# The volume per atom of GaB4N5 (R3m) as a function of biaxial strain in the (10-10) plane

Using GFN1-xTB in tblite, we search for the biaxial strain in the (10-10) plane that gives GaB4N5 (R3m) a volume per atom of 7.093 Å³, within a tolerance of 0.020 Å³. Only the settings -1, 0, +1 and +2 % can actually be computed here.

A first run at 0 % comes out at 6.978 Å³. The current value is too low. From physics, stretching a crystal usually gives it more volume, so the search moves on to +2 %. The result is 7.200 Å³.

A linear estimate from the last two points puts the target near +1.0 %, so we run at +1 %, the closest setting, and get 7.088 Å³. That meets the target: at +1 %, the value is 7.088 Å³, after three runs in total.